We seek the share of Te replaced by Se at which Ge2BiSb3Te8 (Cm) attains a formation energy of -0.1549 eV/atom, within 0.0080 eV/atom, using PBEsol calculations in VASP 6.6.1. Calculations are, however, available only at 0, 37.5, 50, 75 and 100 %, so the answer must be drawn from these settings alone.

Starting at 100 %, one obtains -0.1991 eV/atom. 50 % is taken next, because the first run, made at the outermost setting, returned a value that was too low and so left only one direction open. The value at 50 % is -0.0929 eV/atom.

On a linear estimate, the target should be met at approximately 79 %. The closest setting on offer is 75 %, and there the result is -0.1505 eV/atom. The search ends at 75 %, which gives -0.1505 eV/atom and thus meets the target of -0.1549 eV/atom. It required three runs.